Setting the volume per atom of Ag2BrCl (Imma) by varying the biaxial strain in the (001) plane

We search for the biaxial strain in the (001) plane at which the volume per atom of Ag2BrCl (Imma) equals 23.61 Å³ within 0.02 Å³, using GFN1-xTB in tblite. Runs can only be done at 0, +1.2, +2.4 and +3.6 %. Nothing in between is available.

The search begins at +3.6 %, with a result of 23.89 Å³. We know that stretching a crystal usually gives it more volume. With the value so far too high, the next setting to try is +2.4 %. It gives 23.74 Å³.

A straight line through the last two runs reaches the target at about +1.4 %. The nearest available setting is +1.2 %, which gives 23.60 Å³. The target of 23.61 Å³ is met within the tolerance, and the search finishes after three runs.